Which of 11 films with (001) faces has an ionisation energy of 6.93 eV, within 0.07 eV? The ionisation energy is calculated with PBEsol in VASP, one candidate at a time. From previous calculations, the mean nearest-neighbour distances of the candidates are:

| candidate | crystal structure | film | mean nearest-neighbour distance (Å) |
|---|---|---|---|
| GeO2(001) | rutile | 4.3 Å | 1.7809 |
| ZnSnO3(001) | C2/m | 22.6 Å | 1.9725 |
| ZrHfO4(001) | P2/c | 7.9 Å | 2.0504 |
| BaTeO3(001) | P2_1/m | 20.3 Å | 2.0540 |
| Pb3TeSe2(001) | Immm | 13.2 Å | 2.9298 |
| RbLiF2(001) | C2/c | 3.9 Å | 1.9934 |
| ScAlO3(001) | Pnma | 4.9 Å | 1.8813 |
| SnF2(001) | P4_12_12 | 12.4 Å | 2.0888 |
| LiGaO2(001) | P4_12_12 | 6.4 Å | 1.8206 |
| MgGeO3(001) | C2/m | 12.5 Å | 1.8772 |
| MnWO4(001) | P2/c | 10.0 Å | 1.8620 |

Earlier results for films with (001) faces show that those with a larger mean nearest-neighbour distance mostly have a lower ionisation energy. This guides the choice of the next candidate. First calculated: ZrHfO4(001), giving 5.98 eV. The result is too low. We move to a crystal with a smaller mean nearest-neighbour distance, GeO2(001) (1.7809 Å), which gives 6.88 eV. The result is within the tolerance. This is the crystal we were searching for.